## Search among crystals that contain nitrogen for a crystal with a prescribed electronic permittivity

We sought which of 14 crystals that contain nitrogen has an electronic permittivity of 4.2, within 0.2, calculating the electronic permittivity one candidate at a time with PBE in the unnamed code. From earlier calculations, the minimum direct gap is available for all candidates. These values are listed below.

```
candidate     structure  minimum direct gap (eV)
BC2N             P222_1                    2.120
Si3N4              P31c                    4.722
AlN            wurtzite                    4.034
AlN         zinc blende                    3.976
Si2GeN4            Imma                    1.853
BN          zinc blende                    8.792
GaN           NiAs type                    1.353
SrCaNCl             R3m                    2.148
ZrSi2N4           I-42d                    3.182
Sc4GaN5            R-3m                    1.372
Sc3Al2GaN6           R3                    2.744
ScAlGa2N4            Pm                    2.611
Sc4In3N7           C2/m                    1.714
YAlInN3            P3m1                    1.865
```

Since earlier results for crystals that contain nitrogen show that a larger minimum direct gap mostly goes with a lower electronic permittivity, the candidates are chosen with this in mind.

The first candidate is GaN, with a calculated electronic permittivity of 9.3. As the result is too high, Si3N4 was taken next because of its larger minimum direct gap, 4.722 eV, and it gives 4.3. This matches the target of 4.2 within the tolerance, so this crystal is the one in question.